This section finds the pressure giving CsPbHCO3 (P-6m2) a band gap of 1.726 eV, within 0.010 eV, using HSE06@PBE calculations in GPAW. The calculations use structures previously relaxed with r2SCAN. The data set contains runs at 0, 1.5, 3 and 4.5 GPa and at no other settings.

Run 1: 0 GPa, result 1.815 eV. After the first run, at a boundary setting, the value exceeded the target. The search continues on the one remaining side with 3 GPa, which yields 1.638 eV.

The last two runs, joined by a straight line, give an estimate of 1.5 GPa. At 1.5 GPa, the nearest setting available, the result is 1.725 eV. The result matches 1.726 eV within the tolerance. The search ends after three runs.